## Finding the biaxial strain in the (0001) plane that gives B2PN (R3m) the wanted band gap

For B2PN (R3m), we search for the biaxial strain in the (0001) plane that gives a band gap of 1.719 eV within 0.020 eV, calculating each setting with GFN1-xTB in tblite. Keep in mind that calculations are available only at -2.4, -1.6, -0.8 and 0 %, so the answer has to be one of these settings.

The first run, at -0.8 %, gives 1.443 eV. This is too low, and one run does not tell us which way to go. A second run at -1.6 % gives 1.587 eV. From the last two runs, a linear estimate gives roughly -2.33 %. The closest available choice is -2.4 %, where we find 1.731 eV. That is close enough to the target of 1.719 eV, and the search ends after three runs.

The table below lists all runs described above, in the order in which they were made.

| strain (%) | band gap (eV) |
|---|---|
| -0.8 | 1.443 |
| -1.6 | 1.587 |
| -2.4 | 1.731 |